This entry identifies which of 9 crystals of space group R-3m that contain oxygen has a density of 7.03 g/cm³, within 0.20 g/cm³. It calculates the density for one candidate at a time with r2SCAN in VASP.

For every candidate, the mean atomic mass is already known and appears in the table.

| candidate | mean atomic mass (u) |
|---|---|
| ZnO | 40.7 |
| VPtO2 | 69.5 |
| CoO | 37.5 |
| ScHO2 | 19.5 |
| KTaO3 | 53.6 |
| MgO2 | 18.8 |
| TiO2 | 26.6 |
| SnO2 | 50.2 |
| MnO | 35.5 |

The search relies on a trend from earlier results for crystals of space group R-3m that contain oxygen: where the mean atomic mass is higher, the density is mostly higher as well.

The first result, for VPtO2, is 10.77 g/cm³.

Since the value lies above the target, the search picks ZnO, whose mean atomic mass of 40.7 u is lower. It gives 6.91 g/cm³.

With this match, the search concludes after two runs.